Matching a wanted band gap within crystals that contain germanium

Using VASP with HSE06, we calculate the band gap of 13 crystals that contain germanium one by one until one comes to 5.4 eV, within 0.2 eV. The crystal structures had been relaxed with PBEsol before these calculations.

The known mean atomic mass of all candidates is listed in the following table.

| candidate | structure | mean atomic mass (u) |
|---|---|---|
| MgGeTe3 | Pm | 95.9 |
| SiGeN2O | P2_1 | 28.9 |
| ZrHf2GeO8 | Pm | 54.1 |
| Ge3Sb2Te3Se3 | C2/m | 98.3 |
| GeSn4C3 | P-43m | 72.9 |
| SiGe2SnO8 | P3m1 | 35.0 |
| InAgGe2O6 | R-3 | 46.4 |
| Si4GeSn | P-1 | 50.6 |
| Hf2SiGeS2 | P-4m2 | 87.0 |
| CrGe2Se3 | Immm | 72.4 |
| Si2Ge3 | R3m | 54.8 |
| HfSiGe2N4O2 | P1 | 44.0 |
| GeSnTe2 | C2 | 111.6 |

The choice is guided by earlier results for crystals that contain germanium: where the mean atomic mass is higher, the band gap is mostly smaller. The calculation for CrGe2Se3, the first candidate, yields a band gap of 0.0 eV. The value is short of the target, so we pick SiGeN2O, whose mean atomic mass is lower at 28.9 u. The calculation gives 5.4 eV. The result is close enough to 5.4 eV, and this crystal completes the search.